Using Quantum ESPRESSO with PBE, candidates among 12 hydrogen interstitials in crystals that contain nitrogen are calculated one by one until one has a defect formation energy of 3.2 eV, within 0.1 eV. Earlier calculations give the maximum shift of a host atom of each candidate:

| candidate | crystal structure | defect | max. shift of a host atom (Å) |
|---|---|---|---|
| NbN | NiAs type | H interstitial, cell of 37 atoms | 0.06 |
| InAlN2 | Pmn2_1 | H interstitial, cell of 33 atoms | 0.22 |
| YN | rock salt | H interstitial, cell of 33 atoms | 0.12 |
| Zr3HfCN3 | R3m | H interstitial, cell of 33 atoms | 0.10 |
| Si5GeN8 | I-4 | H interstitial, cell of 29 atoms | 0.28 |
| ZrTi2N3 | P-3m1 | H interstitial, cell of 25 atoms | 0.10 |
| ZrN | I4/mmm | H interstitial, −3% biaxial strain in the (001) plane, cell of 33 atoms | 0.13 |
| ZrTiN2 | P4/mmm | H interstitial, cell of 33 atoms | 0.20 |
| WMoN2 | P6_3/mmc | H interstitial, cell of 33 atoms | 0.09 |
| Al5GaN6 | Cm | H interstitial, cell of 37 atoms | 0.50 |
| Ti2AlN | P6_3/mmc | H interstitial, cell of 33 atoms | 0.08 |
| GaInN2 | P-4m2 | H interstitial, cell of 33 atoms | 0.19 |

For hydrogen interstitials in crystals that contain nitrogen, earlier results link a larger maximum shift of a host atom with a higher defect formation energy in most cases. Candidates are picked with this in mind.

First candidate: the H interstitial in ZrTi2N3, with a defect formation energy of 1.8 eV. To bring the value up, the H interstitial in Si5GeN8 is chosen (maximum shift of a host atom 0.28 Å, larger). Result: 2.7 eV. The result lies below the target. The next candidate therefore has a larger maximum shift of a host atom: the H interstitial in Al5GaN6, at 0.50 Å, which gives 3.2 eV. Match found. The search ends with this crystal.